Finding the biaxial strain in the (001) plane that gives PbTe (rock salt) its wanted density

At which biaxial strain in the (001) plane does the density of PbTe (rock salt) reach 8.562 g/cm³, within 0.040 g/cm³? Calculations with PBEsol in VASP answer this. The available runs use -1.5, 0, +1.5 and +3 %, and nothing lies in between.

The first run, at 0 %, gives 8.317 g/cm³. So far the value is too low. We know that stretching a crystal usually lowers its density. This points to -1.5 % as the next setting, and it yields 8.565 g/cm³. The result falls within the tolerance, which completes the search. If we interpolate between the runs, we expect exactly 8.562 g/cm³ at about -1.48 %.